# The minimum direct gap of crystals of space group P4/mmm: a search for a target value

Our question: which of 9 crystals of space group P4/mmm has a minimum direct gap of 1.42 eV, within 0.04 eV? We calculate the minimum direct gap for one candidate at a time, with AM05 in SIESTA. A note on structures. These were relaxed with PBEsol before the calculations here.

Below is the known mean atomic mass of each candidate.

| candidate | mean atomic mass (u) |
|---|---|
| BaTiAl2O6 | 33.52 |
| SrTiAl2O6 | 28.54 |
| Ba2ZrTiO6 | 50.97 |
| Sr2NbGaO6 | 43.39 |
| Sr3Ti2SnO9 | 41.42 |
| MgTiAl2O6 | 22.21 |
| TiSnPb2O6 | 67.70 |
| CaTiAl2O6 | 23.79 |
| Sc2InN3 | 41.13 |

Among crystals of space group P4/mmm, a higher mean atomic mass mostly goes with a larger minimum direct gap. This guides our choice.

We start with BaTiAl2O6. The result is 0.91 eV. Since the value is too low, a crystal with a higher mean atomic mass is chosen next. This is Sr2NbGaO6, with 43.39 u, and it gives 1.43 eV. So this is the crystal that matches the target of 1.42 eV. The search ends.